To find the biaxial strain in the (001) plane at which the mean nearest-neighbour distance of Ga2SbP (P-4m2) comes to 2.469 Å (within 0.001 Å), I ran PBEsol calculations in VASP 6.6.1. Runs were only possible at 0, +0.5, +1 and +1.5 %, so the answer is limited to those points.

A first run at 0 % yields 2.458 Å.

Given that stretching a crystal usually moves its atoms apart and that the result is too low, +1 % is next. That run returned 2.469 Å.

That is within tolerance of the target, so the search stops here.